The aim of this search is to find the strain along [11-20] under uniaxial stress at which the maximum atomic spin moment of TiFe2 (P6_3/mmc) reaches 0.951 μB, within 0.010 μB. Each run is a PBEsol calculation in GPAW. Only the settings 0, +1, +2 and +3 % can be computed.

The starting point is 0 %, and the result there is 0.881 μB. Because the first run was made at an extreme setting and came out too low, every remaining choice lies on one side of it. The workflow therefore moves to +1 %, and this run returns 0.949 μB. That is close enough to the target of 0.951 μB, and the search stops after two runs.